The target was a density of 5.25 g/cm³, within 0.02 g/cm³, for ScGaCu2O4 (P-3m1), to be reached by choosing the biaxial strain in the (0001) plane. The calculations were done with r2SCAN in the unnamed plane-wave code. The calculations could be set up only at the following settings: -3, -1.5, 0, +1.5 and +3 %.

At 0 %, the first result was 5.38 g/cm³. The value so far was too high. Since stretching a crystal usually lowers its density, the next run used +3 %, which gave 5.14 g/cm³. A straight line through the last two runs reached the target at about +1.6 %. The nearest available setting was +1.5 %, which gave 5.26 g/cm³. The result matched the target of 5.25 g/cm³ within the tolerance, and no further runs were made.

All runs described above are listed below in the order in which they were carried out.

| strain (%) | density (g/cm³) |
|---|---|
| 0 | 5.38 |
| 3 | 5.14 |
| 1.5 | 5.26 |